We are given 10 point defects in crystals that contain arsenic and wish to find one whose change in volume per atom lies within 0.07 % of 0.97 %. The change in volume per atom is computed for a single candidate at a time, with PET-OMAD-S in UPET. From earlier calculations, the distance to the site's neighbours of each candidate is already known, as listed below.

\begin{tabular}{lrrr}
\hline
candidate & crystal structure & defect & mean distance to neighbours (Å) \\
\hline
Si3As4 & P-43m & Sn-doped, cell of 28 atoms & 2.5820 \\
AlAs & Cmc2\_1 & Hg-doped, −1\% biaxial strain in the (10-10) plane, cell of 32 atoms & 2.5885 \\
Al5GaAs6 & P3m1 & 20\% Si & 2.4011 \\
AlGaAsN & P3m1 & 25\% Zn & 2.1829 \\
Ga2In2SbAs3 & Amm2 & 12.5\% Pb & 2.7673 \\
Nb4As3P & Cm & Sb-doped, cell of 48 atoms & 2.6871 \\
Zn2Ge2As3P & C2 & Bi-doped, cell of 32 atoms & 2.6980 \\
In8As5N3 & I-4m2 & Se-doped, cell of 32 atoms & 2.6944 \\
AlGaIn2SbAs3 & Pmm2 & Sn-doped, cell of 32 atoms & 2.6747 \\
Ga6Sb2AsP3 & Pm & S-doped, cell of 24 atoms & 2.5163 \\
\hline
\end{tabular}

Previous results for point defects in crystals that contain arsenic suggest that a larger distance to the site's neighbours generally accompanies a larger change in volume per atom. The choice of candidate is guided by this.

The search opens with Hg-doped AlAs, which gives 0.80 %. The result is below the target. The next candidate should have a larger distance to the site's neighbours, and Sn-doped AlGaIn2SbAs3, at 2.6747 Å, gives 0.19 %. Against expectation, Sn-doped AlGaIn2SbAs3 moves us away from the target, so the distance to the site's neighbours alone cannot guide the choice. We go on. To bring the value up, we move to Ga2In2SbAs3 with 12.5% Pb, whose distance to the site's neighbours of 2.7673 Å is larger. Its result is 0.93 %. This is the crystal that meets the target of 0.97 %, and we stop after three runs.